**Screening crystals that contain antimony for a chosen shear modulus**

The task is to find, among 16 crystals that contain antimony, a crystal with a shear modulus of 22 GPa, give or take 1 GPa. We compute the candidates one by one with PET-OMat-S in UPET. For each candidate, the volume per atom is known from earlier calculations:

| candidate | structure | volume per atom (Å³) |
|---|---|---|
| AlIn4Sb5 | R3m | 35.222 |
| KSbN2O8 | R-3 | 12.320 |
| AlCdSbS | R3m | 28.127 |
| In4Sb2AsP | R3m | 32.207 |
| Al3Ga4InSb6As2 | Pm | 29.145 |
| NaLi2LaSb2 | P-3m1 | 24.758 |
| BaHfSb2 | I4/mmm | 32.312 |
| Ge3Sb4 | P6_3/m | 34.051 |
| AlGa3In2Sb5As | Cm | 31.071 |
| HfTiCuSb3 | Pmm2 | 20.863 |
| In3Au12Sb | Fmm2 | 19.150 |
| Ni4CuAgSnSb | I-4m2 | 14.074 |
| In4SbAsP2 | Pm | 29.678 |
| NaSbTe2 | P4/mmm | 30.693 |
| In2Ni6BiSb | Pmm2 | 16.257 |
| AlGaSbN | Pm | 18.656 |

Earlier results show a trend for crystals that contain antimony. A larger volume per atom usually comes with a lower shear modulus. We choose candidates with this in mind.

First candidate: NaSbTe2, with 11 GPa.

Below target. HfTiCuSb3 has a smaller volume per atom, 20.863 Å³, and gives 44 GPa.

The linear estimate is a volume per atom of about 27.416 Å³. The closest remaining candidate is AlCdSbS, at 28.127 Å³, which gives 22 GPa.

This crystal fits, and the search is done after three runs.